Problem: find a crystal among 12 crystals of space group Cm that contain selenium with a minimum direct gap of 0.401 eV, within 0.030 eV. Method: calculate the minimum direct gap with PBE in Quantum ESPRESSO, candidate by candidate. The mean nearest-neighbour distance of the candidates, from earlier calculations, is as follows.

\begin{tabular}{lr}
\hline
candidate & mean nearest-neighbour distance (Å) \\
\hline
ZnCd2Se2S & 2.475 \\
Mg3Hg3Se5S & 2.580 \\
Zn2CdSe2S & 2.441 \\
Mg2Cd2TeSe3 & 2.648 \\
Cd2SeS & 2.600 \\
Cd4Se3S & 2.631 \\
Cd4Te3Se & 2.783 \\
GeSnTeSe & 2.807 \\
Ge2Sn2Te3Se & 2.872 \\
MgCd7Te5Se3 & 2.746 \\
Cd6Te3Se2S & 2.699 \\
Cd5Te3Se2 & 2.743 \\
\hline
\end{tabular}

The choice is guided by earlier results for crystals of space group Cm that contain selenium, in which a larger mean nearest-neighbour distance mostly comes with a smaller minimum direct gap. The first candidate is Cd4Se3S, with a minimum direct gap of 0.587 eV. The result is above the target. We therefore turn to a crystal with a larger mean nearest-neighbour distance, namely Cd5Te3Se2 (2.743 Å), and obtain 0.381 eV. This crystal meets the target of 0.401 eV within the tolerance, so it is the one we wanted.